The aim is to find the biaxial strain in the (100) plane at which the mean nearest-neighbour distance of HfTa2Ge6 (C222) equals 2.6043 Å to within 0.0030 Å. Calculations were performed with PET-MAD-S 1.6 in UPET 0.3.1. The computed settings are restricted to -3, -2, -1 and 0 %.

A first run was made at 0 %. It gives 2.6720 Å.

Because stretching a crystal usually moves its atoms apart and the present value is too high, setting -1 % was taken next. It gave 2.6484 Å.

Drawing a straight line through the last two points places the target at about -2.9 %. The run at -3 %, the nearest available setting, gives 2.6032 Å.

This is within the tolerance, and the search ends after three runs.